Here we look for a biaxial strain in the (001) plane that brings the strain normal to the plane of ZnGeN2 (Pna2_1) to -0.7 %. The tolerance is 0.1 %. The runs use PET-OMat-S in UPET. Pick from -3, -1.5, +1.5 and +3 %. Those are the only settings we can run.

We start at -3 %. The result is 1.4 %. With the value too high, we look to what we know: a crystal that is stretched in a plane usually gets thinner across it. This points to -1.5 %, which gives 0.7 %. Using a straight line through the last two runs, we expect the target near +1.5 %. The closest setting is +1.5 %, and it gives -0.7 %. This is close enough to the target of -0.7 %, and we stop after three runs.